For AgAuSb2 (Cmmm), the lattice parameter c depends on the pressure. The search seeks a lattice parameter c of 9.852 Å, within 0.006 Å. The calculations use VASP 6.6.1 with LDA. Runs can be made at 0, 1.5, 3 and 4.5 GPa only.

The first run is made at 0 GPa. The result is 9.927 Å. So far the value was too high. The search moved to 1.5 GPa because pressure usually shortens the lattice parameters. This run gave 9.890 Å.

The last two runs define a straight line. It meets the target at about 3.0 GPa. The next run is at 3 GPa, the nearest setting. The result is 9.854 Å. The result lies within the tolerance. No further runs were needed.